The pressure at which the density of BaTiO3 (P4mm) comes to 6.3 g/cm³, within 0.1 g/cm³, is sought. Calculations were performed with r2SCAN in the unnamed plane-wave code. No settings other than -2, 0, 7 and 50 GPa were considered in the calculations.

At 0 GPa, the first run yields 6.0 g/cm³. The next run used 7 GPa, which gave 6.3 g/cm³. This setting was chosen on the side indicated by physics, since pressure raises the density and the preceding value was too low. The deviation from the target is within the tolerance. The search was therefore closed.